### Determination of the thickness of a film with (010) faces at which TiO2 (Pnma) attains a specified band gap

A value of the thickness of a film with (010) faces is sought for which TiO2 (Pnma) has a band gap of 3.0 eV, within 0.1 eV. The band gap is calculated with RPBE using VASP 6.6.1. Prior to these calculations, all structures were relaxed using PBE. The available settings are restricted to 3.8, 5.7, 7.5 and 9.4 Å.

The first run, at 7.5 Å, gives 3.3 eV. This is too high. Since one run does not show which direction to take, a second run is made at 3.8 Å, giving 3.6 eV. The last step went in the wrong direction, so 9.4 Å, on the other side, is tried next. It gives 3.0 eV. Agreement with the target within the tolerance is reached, and the search is closed, three runs having been made.